The question is which biaxial strain in the (0001) plane gives Zr5CuPb3 (P6_3/mcm) a mean nearest-neighbour distance of 2.8769 Å, to within 0.0009 Å. I answered it with MACE-MPA-0 calculations in MACE 0.3.16. Runs are only available at -1, -0.5, 0, +0.5 and +1 %.

A first run at 0 % gives 2.8808 Å. The value is too high, and since stretching a crystal usually moves its atoms apart, the next run uses -1 %. It gives 2.8718 Å.

The last two runs, joined by a straight line, put the target near -0.43 %. The closest available, -0.5 %, gives 2.8763 Å. That is within the tolerance, so the search stops here.

For reference, here are all the runs in the order they were made.

| strain (%) | mean nearest-neighbour distance (Å) |
|---|---|
| 0 | 2.8808 |
| -1 | 2.8718 |
| -0.5 | 2.8763 |